Solution: choosing among crystals of space group R-3 by density

The task is to find, among 11 crystals of space group R-3, a crystal whose density is 7.307 g/cm³ to within 0.100 g/cm³. The density is computed with LDA in CP2K 2026.2, one crystal after another. As a guide we use the mean atomic mass, known for all candidates and listed below.

```
candidate  mean atomic mass (u)
MgGeO3                    28.99
Si                        28.09
MgSnO3                    38.20
AgSbO3                    55.53
CdTiO3                    41.65
LaI3                     129.90
CdSnO3                    55.82
Sc2O3                     27.58
AsI3                     113.91
La2ZnSnO6                 55.79
Y2ScAlO6                  34.57
```

Earlier results for crystals of space group R-3 show that those with a higher mean atomic mass mostly have a higher density. We use this to decide which candidate to try next.

The first calculation, for AgSbO3, gives 6.906 g/cm³. With the value too low, the next choice is CdSnO3, which has a higher mean atomic mass of 55.82 u and gives 7.338 g/cm³. With 7.338 g/cm³, CdSnO3 is close enough to 7.307 g/cm³. The search took two runs.